## Tuning the minimum optical phonon frequency of TiAl (P4/nmm) by strain along [100] under uniaxial stress

This page records a search for the strain along [100] under uniaxial stress that brings the minimum optical phonon frequency of TiAl (P4/nmm) to 106.81 cm⁻¹ (tolerance 1.00 cm⁻¹), using r2SCAN as implemented in VASP 6.6.1. Calculations are available only at -1.5, -1, -0.5 and 0 %.

Starting at 0 %, the calculation returns 113.73 cm⁻¹. The value from the first run, taken at an end of the range, was too high. Since the search cannot go further in that direction, it proceeds to -1 %, where the value is 104.79 cm⁻¹. With the target bracketed by -1 % and 0 %, a run at -0.5 %, between the two, gives 109.80 cm⁻¹. The target of 106.81 cm⁻¹ lies between the results for -1 % and -0.5 %, which are neighbouring settings, but neither result falls within the tolerance. The closer of the two is -1 %, with 104.79 cm⁻¹. Linear interpolation between the two results places the target at about -0.80 %.